# Strain along [100] under uniaxial stress as a control on the volume per atom of ZrGeO4 (Cmmm)

At which strain along [100] under uniaxial stress does the volume per atom of ZrGeO4 (Cmmm) come to 11.159 Å³, within 0.010 Å³? Calculations with PET-OMAD-S in UPET are used to answer this. Runs are possible at 0, +1, +2 and +3 % only, so the answer has to be one of these settings.

Starting at 0 %, the calculation gives 11.097 Å³. The value so far is too low. Since stretching a crystal usually gives it more volume, the next setting is +1 %, which gives 11.163 Å³. Here the target of 11.159 Å³ is met within the tolerance, after two runs in total. Exactly 11.159 Å³ would, by interpolation between the runs, correspond to about +0.94 %.